For NbAs (I4_1md) we are looking for the biaxial strain in the (100) plane that gives a mean nearest-neighbour distance of 2.5992 Å, with a tolerance of 0.0020 Å. The calculations use r2SCAN in VASP. The settings we can run are -2.4, -1.2, 0, +1.2 and +2.4 %, and those are the only ones available to us.

A first run at 0 % gives 2.6241 Å.

The result is too high. It helps to recall that stretching a crystal usually moves its atoms apart. Following that, we try -2.4 %, which gives 2.6001 Å. That is within the tolerance, and the search stops after two runs.